### Selection among crystals of space group Pm-3m by longitudinal speed of sound

The question is which of 16 crystals of space group Pm-3m has a longitudinal speed of sound of 6.99 km/s, within 0.20 km/s. The longitudinal speed of sound is calculated for one candidate at a time with MACE-MPA-0 in MACE 0.3.16. For each candidate, the table below gives the volume per atom obtained in previous calculations.

| candidate | volume per atom (Å³) |
|---|---|
| Y3AlO | 21.56 |
| Cd4SeS3 | 21.58 |
| SnPb3Te4 | 34.75 |
| La4As3N | 27.28 |
| Li4IBr3 | 22.85 |
| Ca4Te3Se | 31.29 |
| Ca3ZnO4 | 13.18 |
| Ta4SiC3 | 12.38 |
| Mg3CdO4 | 10.95 |
| Mg3InB | 19.42 |
| Mn3AlC | 11.29 |
| HfCr3N4 | 9.73 |
| La4AsN3 | 21.54 |
| Hf4O | 17.96 |
| La3InC | 27.72 |
| Ge | 19.93 |

Earlier results for crystals of space group Pm-3m show that those with a larger volume per atom mostly have a lower longitudinal speed of sound. This guides the choice of the next candidate.

The first candidate is Ge, whose longitudinal speed of sound comes out as 4.06 km/s. Since the value is too low, the search moves to a smaller volume per atom and takes Mg3CdO4 (10.95 Å³), which yields 7.21 km/s. Joining the two most recent results by a straight line indicates a volume per atom of about 11.58 Å³. Among those left, Mn3AlC (11.29 Å³) lies nearest and gives 7.02 km/s. This is the crystal that was looked for, and the search stops here.